Search for the strain along [100] under uniaxial stress at which Rb4SiO4 (P-1) reaches a target band gap

The target is a band gap of 3.259 eV for Rb4SiO4 (P-1), with an accepted deviation of 0.005 eV. The required strain along [100] under uniaxial stress is found from a series of r2SCAN calculations in VASP. Calculations can be performed only at -3, -2, -1 and 0 %.

The first run is made at 0 % and gives 3.242 eV.

Because the first run was placed at the end of the available range and its value was too low, the search is restricted to the settings on one side. The next run uses -1 %, and 3.260 eV is obtained.

The search therefore ends, the target of 3.259 eV having been reached within the tolerance after two runs.

For a result of exactly 3.259 eV, interpolation between the runs gives a setting of approximately -0.94 %.